Our question: among 9 films that contain oxygen, which one has an ionisation energy of 7.695 eV, to within 0.080 eV? Each candidate is calculated separately with RPBE in SIESTA 5.4.2.

The following table collects the band gap of each candidate from earlier calculations.

| candidate | crystal structure | film | band gap (eV) |
|---|---|---|---|
| ZnP2O6(001) | C2/c | 4.7 Å | 2.958 |
| SnO2(001) | – | 8 Å, Sn at the surface | 0.366 |
| SiO2(100) | rutile | 10.5 Å | 4.370 |
| Zr3Hf3Se4O8(001) | – | 8 Å, Se at the surface | 1.560 |
| GeO2(0001) | P3_221 | 5.8 Å | 1.829 |
| Si2Sn3O10(001) | – | 8 Å, Si at the surface | 0.321 |
| SiGeO4(110) | I4_1md | 6.5 Å | 2.466 |
| In2O3(10-11) | R-3c | 6.9 Å | 1.571 |
| Hf2Sn3O10(001) | – | 8 Å, Hf at the surface | 1.206 |

For films that contain oxygen, earlier results suggest that a larger band gap usually goes with a higher ionisation energy. This helps us decide which candidate to try. Our first calculation is for SiGeO4(110), with a result of 8.227 eV. To bring the value down toward the target, we try GeO2(0001), with a smaller band gap of 1.829 eV. The result is 7.986 eV. From a linear estimate through the last two points, the target lay near a band gap of 1.060 eV. The nearest candidate left was Hf2Sn3O10(001), with 1.206 eV. Its result was 4.868 eV. If the band gap and the result were linked by a straight line, the target would sit at about 1.771 eV. We choose In2O3(10-11), whose band gap of 1.571 eV is closest, and get 7.702 eV. This is within the tolerance of the target, so this crystal is the one we were looking for.